We want the biaxial strain in the (100) plane at which CoNiSiGe (P4mm) has an in-plane stress of 3.8 GPa, to within 0.4 GPa. To find it we run PBEsol in VASP at several settings. Only -3, -1.5, +1.5 and +3 % are available as settings for a run.

Starting point: -3 %, which gives -5.2 GPa. The value so far is too low. Since more stretching needs more tensile stress, the next setting to try is +1.5 %, which gives 1.9 GPa.

From the last two runs, a straight line predicts the target at roughly +2.7 %. The nearest setting on offer is +3 %. It yields 3.7 GPa. That is within the tolerance, so the search ends here.